The minimum direct gap of MnGeO3 (R-3) should come to 2.019 eV, within 0.010 eV. Runs with r2SCAN in GPAW 26.7.0 search for the pressure that gives it. We can run at 0, 5, 10, 15 and 20 GPa only.

The first run, at 0 GPa, gives 1.952 eV.

The opening run took the outermost setting and fell short of the target. This leaves a single direction open. Moving to 10 GPa gives 2.087 eV.

A straight line through the two latest runs hits the target at about 5.0 GPa. At 5 GPa, the nearest available setting, the result is 2.018 eV.

This is within tolerance of the target, so the search ends.